Among 10 crystals of two elements, I want one whose Debye temperature is 484.13 K, within 20.00 K. I run rev-vdW-DF2 in CP2K, one candidate after another. Each candidate with its known mean atomic mass:

| candidate | structure | mean atomic mass (u) |
|---|---|---|
| AgPt3 | Cu3Au type | 173.28 |
| LaZn | CsCl type | 102.14 |
| Al2Cu | antifluorite | 39.17 |
| LaIn3 | Cu3Au type | 120.84 |
| SiC3 | P-4m2 | 16.03 |
| PbS | NiAs type | 119.63 |
| GeS | R3m | 52.34 |
| PtAs2 | Pa-3 | 114.97 |
| GaN | zinc blende | 41.87 |
| LuZn | CsCl type | 120.17 |

Among crystals of two elements, a higher mean atomic mass has mostly gone with a lower Debye temperature in earlier results. This guides my choice.

Starting with GeS: 314.31 K.

That is below the target. Next is Al2Cu, with a lower mean atomic mass of 39.17 u. Result: 480.45 K.

That is the crystal sought. I needed two runs to find it.